The question is which of 11 crystals of space group I-42d has a band gap of 0.960 eV, within 0.050 eV. We calculate the band gap for one candidate at a time, with WC in SIESTA. Earlier calculations already give the volume per atom for every candidate. These values are collected in the following table.

```
candidate  volume per atom (Å³)
GaCuS2                    18.56
AlAgTe2                   30.05
GaCuSe2                   22.15
CdSnSb2                   34.86
La4Sn2Pb                  32.96
InCuSe2                   24.90
ZnGeN2                    11.45
TlCuSe2                   26.03
ZnSnSb2                   31.91
B2CS                       8.90
MgSiAs2                   23.80
```

Earlier results for crystals of space group I-42d show that those with a larger volume per atom mostly have a smaller band gap. This guides the choice of the next candidate.

We start with TlCuSe2 and obtain a band gap of 0.000 eV. The result is below the target. We therefore choose a candidate with a smaller volume per atom, namely ZnGeN2 (11.45 Å³), and obtain 1.637 eV. Linear estimate from the last two points: a volume per atom of about 17.48 Å³. The closest remaining candidate is GaCuS2, at 18.56 Å³, and it yields 0.986 eV. Hence this crystal is the one we set out to find, and the search ends.